YScInN3 (P3m1): setting the strain normal to the plane by biaxial strain in the (10-10) plane

At which biaxial strain in the (10-10) plane does the strain normal to the plane of YScInN3 (P3m1) reach -0.54 %, within 0.10 %? Calculations with PBEsol in ABINIT answer this. Runs are possible only at -1.6, -0.8, +0.8 and +1.6 %.

A first calculation at +1.6 % returns -0.96 %. The value so far is too low. Since a crystal that is stretched in a plane usually gets thinner across it, the next run moves to -0.8 %, which gives 0.51 %. Drawing a straight line through the last two points puts the target near +0.91 %, so +0.8 % comes next and gives -0.49 %. The target of -0.54 % is met within the tolerance, and the search is complete after three runs.